## Selection of a crystal with a target volume per atom from crystals that contain copper

Among 8 crystals that contain copper, a crystal is sought whose volume per atom equals 29.5 Å³ to within 0.4 Å³. Candidates are calculated one after the other with MACE-MPA-0 in MACE.

For all candidates, the mean atomic mass is available beforehand. The values are as follows.

```
candidate    structure  mean atomic mass (u)
Ti2CoCu3W2        I4mm                    89
Cu2HgSiSe4       I-42m                    84
AlCuAg            P3m1                    66
AlNiCu            Imma                    50
Cu4SO            P-43m                    50
GaCuSi2O6           R3                    29
Ca3Cu3SbAsP        P-6                    60
Cu2SnTe3          Imm2                   105
```

For crystals that contain copper, earlier results indicate that the volume per atom is mostly larger where the mean atomic mass is higher. The choice of the next candidate follows this. The first crystal calculated is Ca3Cu3SbAsP, with the result 19.9 Å³. This is too low, so a crystal with a higher mean atomic mass is taken next: Ti2CoCu3W2, whose mean atomic mass is 89 u. It gives 13.9 Å³. The result for Ti2CoCu3W2 moved away from the target, contrary to the rule of thumb, so the mean atomic mass is evidently not the only factor. The search continues. With the value too low, Cu2SnTe3 is chosen next for its higher mean atomic mass of 105 u. Its result is 29.5 Å³. This crystal is therefore the one sought, and the search ends.